I want the band gap of AlGa3O6 (Cm) to come to 2.592 eV, within 0.020 eV, and I search for the biaxial strain in the (001) plane that achieves this with optB88-vdW calculations in CP2K. For the structures themselves I relied on a prior relaxation with PBEsol. You can choose among -1.6, -0.8, 0, +0.8 and +1.6 %, since these are the settings at which runs can be done.

The first calculation is at +0.8 %. It gives 2.683 eV. I am above the target and do not yet know in which direction to go. At −0.8 % I get 2.844 eV.

By a straight line through the two most recent points, the target lies at about +1.70 %. At +1.6 %, the closest setting I can use, I get 2.587 eV. That is within the tolerance, which ends the search.

The table below lists all the runs I have just described, in the order in which I made them.

| strain (%) | band gap (eV) |
|---|---|
| 0.8 | 2.683 |
| −0.8 | 2.844 |
| 1.6 | 2.587 |